Tuning the lattice parameter a of KMg4As2P (P4/mmm) through the pressure

Using VASP 6.6.1 at the HSE06 level, I search for the pressure that brings the lattice parameter a of KMg4As2P (P4/mmm) to 4.303 Å, with a tolerance of 0.006 Å. I could only run calculations at 0, 1, 2, 3 and 4 GPa, so the answer is restricted to these settings.

At 0 GPa, the first calculation yields 4.389 Å. At this point my result was too high. It is known that pressure usually shortens the lattice parameters, so the next setting I chose was 1 GPa, and it yielded 4.357 Å.

Drawing a straight line through the two most recent results, I place the target at about 2.7 GPa. The calculation at 3 GPa, the closest setting available, yields 4.301 Å. The result agrees with 4.303 Å within the tolerance, which concluded the search. In total I made three runs.